At which biaxial strain in the (0001) plane does the effective hole mass of GaIn3Se3S (P3m1) come to 0.18 mₑ, within 0.01 mₑ? This question is addressed by PBE+D3(BJ) calculations performed with CP2K 2026.2. Runs are available exclusively at -2.4, -1.6, -0.8 and 0 %, and no intermediate settings were examined.

Starting at 0 %, we obtain 0.15 mₑ.
The starting setting lay at the end of the available range and produced a value that was too low. Only settings on one side are thus admissible, and -1.6 %, tested next, gives 0.21 mₑ.
A straight line through the last two runs reaches the target at approximately -0.80 %. The nearest available setting, -0.8 %, gives 0.18 mₑ.
This value meets the target within the tolerance, and no further calculations are required.